Selecting a candidate by maximum zone-centre phonon frequency without LO shift from crystals that contain zirconium

Question: which of 12 crystals that contain zirconium has a maximum zone-centre phonon frequency without LO shift of 846.02 cm⁻¹, within 20.00 cm⁻¹? The maximum zone-centre phonon frequency without LO shift is calculated for one candidate at a time with MACE-MPA-0+D3(BJ) in MACE.

Each candidate's mean atomic mass is available beforehand, as listed here.

\begin{tabular}{lr}
\hline
candidate & mean atomic mass (u) \\
\hline
ZrSi4GeO12 (C2) & 26.0 \\
KScZr2O6 (P4/mmm) & 36.2 \\
Zr2SeS3 (P-3m1) & 59.6 \\
KLaZr2O6 (Pmm2) & 45.6 \\
Zr2TiSiO8 (I-4) & 32.2 \\
Zr2Se3S (P3m1) & 75.2 \\
Ca2ZrTiO6 (Pmm2) & 31.5 \\
KYZr2O6 (Amm2) & 40.6 \\
ZrTeO4 (Cmmm) & 47.1 \\
SrCaZr2O6 (P4mm) & 40.6 \\
CaZrO3 (R-3) & 35.9 \\
NaZr2BiO6 (P4/mmm) & 51.0 \\
\hline
\end{tabular}

Among crystals that contain zirconium, a higher mean atomic mass has mostly gone with a lower maximum zone-centre phonon frequency without LO shift in earlier results, and the search uses this as a guide.

SrCaZr2O6 was calculated first and gives 781.34 cm⁻¹. The value is below target. A lower mean atomic mass should help, so KScZr2O6 (mean atomic mass 36.2 u) was run next and gives 841.79 cm⁻¹. That matches the target of 846.02 cm⁻¹, and the search ends after two runs.